The question is which of 15 crystals of three elements has a mean nearest-neighbour distance of 2.74 Å, within 0.03 Å. The mean nearest-neighbour distance is calculated for one candidate at a time with SevenNet-l3i5 in SevenNet 0.13.0.

The table below lists the mean atomic mass, already known, for each candidate.

```
candidate     structure  mean atomic mass (u)
MgZn2Se3          I-4m2                    65
FeCoNi             Pmm2                    58
Sc5InN6            C2/m                    35
TaAlFe2         Heusler                    80
CaSnPb2          P4/mmm                   143
Sc3AlC            Pm-3m                    35
ZrHfO4           P2_1/c                    56
Al3NiRu2           Cmmm                    57
MnCo2Sb         Heusler                    74
VCoGe      half-Heusler                    61
MnCrS2           P4/mmm                    43
NbMoB4           P6/mmm                    39
NbVW2              P2/m                   128
ZrPbS            P4/nmm                   110
MgMn2O4            Cmcm                    28
```

For crystals of three elements, earlier results point to a link: a higher mean atomic mass usually comes with a larger mean nearest-neighbour distance. The search uses this as a guide.

The first candidate is Al3NiRu2, with a mean nearest-neighbour distance of 2.56 Å. This is too low, so a crystal with a higher mean atomic mass is next: MnCo2Sb, with 74 u. It gives 2.61 Å. Drawing a straight line through the two latest results gives a mean atomic mass of about 118 u. Among the remaining crystals, ZrPbS (110 u) is nearest, with a result of 2.67 Å. The value lies below the target, so the search turns to a higher mean atomic mass and takes NbVW2, at 128 u. This gives 2.72 Å. Thus the crystal being looked for is found after four runs.